# Picking a crystal by its band gap from crystals that contain tantalum

To find which of 10 crystals that contain tantalum has a band gap of 3.62 eV, within 0.10 eV, we run WC calculations in GPAW 26.7.0 on one candidate at a time. The structures themselves were relaxed with PBEsol, not with the method used for the values.

For guidance we use the mean atomic mass, which is known for all candidates:

```
candidate           mean atomic mass (u)
TaNbIn2Se4 (P-6m2)                 102.4
LaTaO4 (P-4m2)                      64.0
Ta2Co3RhRu2 (C2/m)                 105.5
YTaO4 (C2/c)                        55.6
YScTaNbO8 (P2)                      44.6
LiTa2AuO6 (R3)                      66.2
KNaTa2O6 (Amm2)                     52.0
ZrTi2TaSi4 (Pm)                     60.0
NaTaO3 (Cmcm)                       50.4
TaW2CN2 (P3m1)                      98.1
```

Earlier results for crystals that contain tantalum show that those with a higher mean atomic mass mostly have a smaller band gap. We use this to guide the choice.

Candidate one is KNaTa2O6, and its band gap is 2.17 eV.

Too low. We pick a crystal with a lower mean atomic mass, YScTaNbO8 (44.6 u), and get 3.66 eV.

This crystal meets the target within the tolerance, and the search ends after two runs.